The aim of this part of the work was to locate the share of N replaced by P for which the volume per atom of BN (wurtzite) equals 7.557 Å³ within a tolerance of 0.300 Å³. The calculations were carried out with GFN1-xTB in tblite. Since runs are possible only at 0, 33.3, 66.7, 83.3 and 100 %, the answer is restricted to these values.

The search started from 83.3 %, which gives a value of 10.778 Å³. This value is too high, and since a single run does not show in which direction to proceed, a second calculation was performed at 33.3 %, giving 7.731 Å³. This is close enough to the target of 7.557 Å³ to fall within the tolerance, which ended the search.